For Ru2SiGe (P4/mmm), the question is what biaxial strain in the (110) plane gives an in-plane stress of −6.333 GPa, within 0.900 GPa. Runs at different settings were calculated in VASP 6.6.1 with r2SCAN. It should be kept in mind that runs are possible only at -2, -1, +1 and +2 %.

Starting at +1 %, the calculated value is 3.445 GPa. The current result is too high. From physics it is known that more stretching needs more tensile stress. Following this, the next run used −2 % and gave −8.714 GPa. Following a straight line through the last two points, the target should be reached at about −1.4 %. At −1 %, the closest setting available, the result is −4.033 GPa. The target of −6.333 GPa lies between the results for −2 % and −1 %, which are neighbouring settings, but neither result is within the tolerance. The closest is −1 %, with −4.033 GPa. A straight line between the two results reaches the target at about −1.5 %.

The table below lists all the runs described above, in the order in which they were made.

| strain (%) | in-plane stress (GPa) |
|---|---|
| 1 | 3.445 |
| −2 | −8.714 |
| −1 | −4.033 |